**Candidates among crystals of space group P4/mmm for a specified Debye temperature**

I search 11 crystals of space group P4/mmm for a Debye temperature of 187.60 K ± 20.00 K, calculating one candidate after another with PBE in VASP.

The mean atomic mass is already known for each candidate, as listed below.

```
candidate  mean atomic mass (u)
FeSi2                      37.3
CaTiTeO2                   49.5
NaInSe                     72.3
GaInN2                     53.1
Cd3SnTe4                  120.8
ZrVN2                      42.5
NaInO                      51.3
ZnPt                      130.2
NaInS                      56.6
HfTaC2                     95.9
BaSrF4                     50.2
```

I rely on a trend from earlier results for crystals of space group P4/mmm: those whose mean atomic mass is higher mostly have a Debye temperature that is lower. The first candidate is GaInN2, and its Debye temperature comes out as 538.24 K. Above the target, so the next candidate should have a higher mean atomic mass. Cd3SnTe4, at 120.8 u, gives 190.10 K. This crystal fits the requirement. Search complete.